This memo tracks a search on AlPS4 (P-42c). The biaxial strain in the (001) plane is varied until the maximum zone-centre phonon frequency without LO shift is 581.5 cm⁻¹ within 1.0 cm⁻¹. All runs use PBE+D3(BJ) in ABINIT. Results can be obtained only for 0, +1, +2 and +3 %.

We begin at 0 % and get 583.8 cm⁻¹.

Run one was made at an extreme setting and came out too high. That leaves settings on one side only. +1 % is next, with a result of 578.9 cm⁻¹. The target 581.5 cm⁻¹ sits between the results for 0 % and +1 %. These settings are neighbours, and no setting lies between them. Neither result is within the tolerance. Best result: 583.8 cm⁻¹, from 0 %. Estimated crossing point on a straight line: about +0.5 %.